The biaxial strain in the (001) plane that gives AlGa4As5 (I-4) a chosen mean nearest-neighbour distance

At which biaxial strain in the (001) plane does the mean nearest-neighbour distance of AlGa4As5 (I-4) come to 2.4476 Å, within 0.0009 Å? Calculations with GFN1-xTB in tblite answer this. Runs are possible at -2.4, -1.6, -0.8 and 0 % only.

Starting at 0 %, the calculation gives 2.4593 Å. The value so far is too high. Since stretching a crystal usually moves its atoms apart, the search moves to −0.8 %, which gives 2.4531 Å.

The last two runs, joined by a straight line, point to about −1.51 %. The search takes −1.6 %, the nearest available, and obtains 2.4471 Å. This lies within the tolerance, so the search stops here.